### Choice of pressure for a required minimum direct gap in RbPb2I5 (I4/mcm)

This memo tracks a search on RbPb2I5 (I4/mcm). The pressure is varied until the minimum direct gap is 1.670 eV within 0.020 eV. All runs use PBEsol in GPAW. The run grid is fixed at 0, 2, 4 and 6 GPa. Points between these settings cannot be run.

The first run is at 0 GPa. It gives 1.868 eV.

Run one was made at an extreme setting and came out too high. That leaves settings on one side only. 4 GPa is next, with a result of 1.670 eV. This is within the tolerance. The search ends after two runs.